**SiSn (I-4m2): pressure needed for a given mean nearest-neighbour distance**

Target: a mean nearest-neighbour distance of 2.74 Å (within 0.01 Å) for SiSn (I-4m2). The pressure is varied and each setting is calculated with PBE in CP2K. Calculations are available only at 0, 1.5, 3 and 6 GPa.

First run: 0 GPa, giving 2.81 Å. The last result is too high. As pressure usually brings the atoms closer together, the next candidate is 1.5 GPa, whose run gives 2.79 Å. Drawing a straight line through the last two runs puts the target near 5.2 GPa. The closest available setting is 6 GPa, which gives 2.74 Å. This value is close enough to 2.74 Å, so no further runs are needed. Total: three runs.